The question addressed here is what strain along [0001] under uniaxial stress gives BaSrCaMgSi2O8 (P3m1) a density of 4.189 g/cm³, to within 0.008 g/cm³. Each step is a calculation with rigid-ion Morse, carried out in LAMMPS. The available settings are limited to -3, -1.5, 0, +1.5 and +3 %.

The first run, at 0 %, gives 4.268 g/cm³. The value so far is too high. Since stretching a crystal usually lowers its density, the next run used +3 %, which gave 4.187 g/cm³. At +3 %, with 4.187 g/cm³, the target of 4.189 g/cm³ is met. The search took two runs.